# Finding the biaxial strain in the (001) plane that gives Ba2TiSnO6 (P4/mmm) the wanted minimum direct gap

This section looks for the biaxial strain in the (001) plane that brings the minimum direct gap of Ba2TiSnO6 (P4/mmm) to 2.40 eV within 0.01 eV. Each run is an r2SCAN calculation in VASP 6.6.1. Calculations are limited to this set: -1, 0, +1 and +2 %.

Our starting point is 0 %, with a result of 2.48 eV. That is too high. One run does not tell us which way to go, so we make a second run at +2 %, which gives 2.41 eV. The result lies within the tolerance, which completes the search.